We searched among 12 films with (100) faces for one with an electron affinity of 3.4 eV, within 0.1 eV, calculating the electron affinity with AM05 in SIESTA 5.4.2 for one candidate at a time. The candidates and their mean nearest-neighbour distance, taken from earlier calculations, are summarised in the following table.

\begin{tabular}{lrrr}
\hline
candidate & crystal structure & film & mean nearest-neighbour distance (Å) \\
\hline
TiSnO4(100) & I-4m2 & 3.9 Å & 1.914 \\
Cd2SeS(100) & Pmn2\_1 & 8.6 Å & 2.524 \\
Ga2O3(100) & – & 12 Å, Ga at the surface & 1.881 \\
Ga3InO6(100) & – & 12 Å, In at the surface & 1.898 \\
ZrHfO4(100) & P2\_1 & 10.1 Å & 2.052 \\
SrZnNF(100) & P4/nmm & 5.5 Å & 2.165 \\
GaIn4As4P(100) & I-4m2 & 4.2 Å & 2.536 \\
Si3Sn2C(100) & Imm2 & 11.2 Å & 2.155 \\
Zn5TeSe2S2(100) & I-4m2 & 6.1 Å & 2.393 \\
NbCuO3(100) & C2/m & 5.1 Å & 1.842 \\
BaIF(100) & P4/nmm & 13.8 Å & 2.919 \\
AlGa3O6(100) & – & 12 Å, Al at the surface & 1.869 \\
\hline
\end{tabular}

Earlier results for films with (100) faces show that those with a larger mean nearest-neighbour distance mostly have a smaller electron affinity, and this trend guided the choice among the candidates.

1. The search started with TiSnO4(100), whose electron affinity comes out as 5.0 eV.
2. As the value lies above the target, the search continued with Zn5TeSe2S2(100), which has a larger mean nearest-neighbour distance of 2.393 Å and gives 3.4 eV.

This crystal is therefore the one sought, and the search ended after two runs.